### Screening crystals that contain tantalum by maximum zone-centre phonon frequency without LO shift

One of 15 crystals that contain tantalum is to be found whose maximum zone-centre phonon frequency without LO shift is 804.5 cm⁻¹, to within 30.0 cm⁻¹. PBE calculations in VASP 6.6.1 treat one candidate at a time.

The mean nearest-neighbour distance of each candidate is known from earlier calculations and listed below.

```
candidate   structure  mean nearest-neighbour distance (Å)
TaW2CN2          Amm2                                2.207
TaSi2          I4/mmm                                2.689
ScTiTaO6       P4_2nm                                1.991
TaMnAlRh        F-43m                                2.638
Sr2TaGaO6        I4/m                                2.129
TaIr3      Cu3Au type                                2.775
TaCu        CsCl type                                2.703
Ta2WCN2          Amm2                                2.072
TaWMo2           P2/m                                2.761
TaAl2Pt        I4/mmm                                2.815
TaSbO5           C2/m                                1.948
Li2TaSbO6        P4/m                                2.063
TaSe4          P4/mcc                                2.614
Ta2B        CdI2 type                                2.255
TaAlB4           Pmmm                                1.961
```

Since earlier results for crystals that contain tantalum mostly pair a larger mean nearest-neighbour distance with a lower maximum zone-centre phonon frequency without LO shift, the search is guided by the mean nearest-neighbour distance.

TaIr3 is calculated first and gives 170.5 cm⁻¹.

The value falls short of the target, so the choice moves to a smaller mean nearest-neighbour distance. Ta2WCN2 (2.072 Å) gives 739.0 cm⁻¹.

A linear estimate puts the target at a mean nearest-neighbour distance of about 1.991 Å. ScTiTaO6, at 1.991 Å, is the nearest remaining candidate and gives 805.0 cm⁻¹.

This is the crystal sought, and the search stops here after three runs.